To find which of 9 crystals of space group Imm2 reaches a band gap of 2.32 eV (within 0.09 eV), I calculated candidates one after the other using WC in GPAW. All structures had been relaxed beforehand with PBE. Below is the mean atomic mass of each candidate, which was known beforehand.

| candidate | mean atomic mass (u) |
|---|---|
| GeAs2Te3S | 91.0 |
| YGaInN3 | 52.6 |
| GeBi2Te3S | 129.3 |
| ZrTiPb2O6 | 64.9 |
| CaHfAl2O6 | 36.9 |
| Al2InSbAs2 | 73.4 |
| GeSb2Te3S | 104.4 |
| Cd2HgSe2S | 102.6 |
| SiGe3O8 | 31.2 |

The guide here was a trend from earlier results for crystals of space group Imm2, in which a higher mean atomic mass mostly comes with a smaller band gap.

First up was GeSb2Te3S, with a result of 0.00 eV. With the result too low, ZrTiPb2O6 came next because of its lower mean atomic mass (64.9 u). It gave 2.30 eV. Since this is within the tolerance, this crystal is the answer, found after two runs.